### Finding the biaxial strain in the (001) plane that gives Zr3TiO8 (I-42m) a chosen density

Here the biaxial strain in the (001) plane serves as the setting to be tuned. The goal is a density of 5.540 g/cm³ for Zr3TiO8 (I-42m), within 0.009 g/cm³, as calculated with HSE06 in VASP. The available runs cover the settings -0.8, 0, +0.8 and +1.6 %. No other setting can be run.

The search begins at 0 %, which gives 5.664 g/cm³. The value obtained so far was too high. It is known that stretching a crystal usually lowers its density. The next run therefore used +1.6 %, on the side this points to. It gave 5.541 g/cm³. With this result, the target of 5.540 g/cm³ is met within the tolerance. The search is complete.